We want to find the biaxial strain in the (100) plane at which AlGaIn2As4 (Pm) attains a density of 5.007 g/cm³, to within 0.020 g/cm³. This is done with a series of calculations using PBE in GPAW 26.7.0. A run is possible at each of -3, -1.5, 0, +1.5 and +3 %, and these are the only settings we can use.

A first calculation at 0 % returns 4.898 g/cm³. The result up to this point is too low. It is known that stretching a crystal usually lowers its density, so the setting has to be shifted accordingly, and with −3 % the calculation gives 5.130 g/cm³. If the last two results are joined by a straight line, the target falls at about −1.4 %. The closest setting on offer is −1.5 %, which gives 5.013 g/cm³. This meets the target of 5.007 g/cm³ within the tolerance, and so the search is finished.

To close this part, the table below summarizes every run in the sequence in which it was carried out.

\begin{tabular}{lr}
\hline
strain (\%) & density (g/cm³) \\
\hline
0 & 4.898 \\
-3 & 5.130 \\
-1.5 & 5.013 \\
\hline
\end{tabular}